Search among crystals of space group R-3m that contain selenium for a target density

The question was which of 12 crystals of space group R-3m that contain selenium came to a density of 5.9 g/cm³, within 0.1 g/cm³. Candidates were calculated one after the other with PBE in Quantum ESPRESSO.

Listed below is the mean atomic mass of each candidate, known in advance.

| candidate | mean atomic mass (u) |
|---|---|
| NaBiSe2 | 97 |
| MgSnSe2 | 75 |
| HgSnSe2 | 119 |
| CaSnSe2 | 79 |
| Pb2SeS | 131 |
| Cd5Se2S3 | 82 |
| K2CdSe2O6 | 40 |
| Ge2SeS | 64 |
| Sn2SeS | 87 |
| HgSbSe2 | 120 |
| Mg6ZnSe7 | 55 |
| Cu2SeO | 56 |

Earlier results for crystals of space group R-3m that contain selenium showed that those with a higher mean atomic mass mostly had a higher density. This guided the choice of candidates.

1. First candidate: Pb2SeS. Its density came out as 7.7 g/cm³.
2. Above target, so the search went to NaBiSe2, whose mean atomic mass of 97 u is lower. Result: 5.9 g/cm³.

That matched the target of 5.9 g/cm³ within the tolerance, and the search among crystals stopped here.